Searching crystals of space group R3m for a target transverse speed of sound

The aim is to find, among 10 crystals of space group R3m, one with a transverse speed of sound of 1.89 km/s (tolerance 0.06 km/s). Each candidate is calculated in turn with PBEsol in the unnamed plane-wave code. The mean nearest-neighbour distance of each candidate is known from earlier calculations and listed below.

<table>
<tr><th>candidate</th><th>mean nearest-neighbour distance (Å)</th></tr>
<tr><td>GaInAsP</td><td>2.427</td></tr>
<tr><td>Ga2In3As3P2</td><td>2.490</td></tr>
<tr><td>TiWN</td><td>2.077</td></tr>
<tr><td>Hf2GeSn</td><td>2.754</td></tr>
<tr><td>AlIn4As5</td><td>2.577</td></tr>
<tr><td>AlGa2In2Sb5</td><td>2.685</td></tr>
<tr><td>ScSbO3</td><td>2.018</td></tr>
<tr><td>VWPC</td><td>2.174</td></tr>
<tr><td>Sn4Te3Se</td><td>2.975</td></tr>
<tr><td>MgBe3SeS3</td><td>2.162</td></tr>
</table>

For crystals of space group R3m, earlier results mostly pair a larger mean nearest-neighbour distance with a lower transverse speed of sound, and this guides the search.

Starting with Hf2GeSn, the transverse speed of sound comes out as 1.96 km/s. Above the target, hence Sn4Te3Se next, whose mean nearest-neighbour distance of 2.975 Å is larger. Result: 1.93 km/s. That matches 1.89 km/s within tolerance, and this crystal is the one looked for, found after two runs.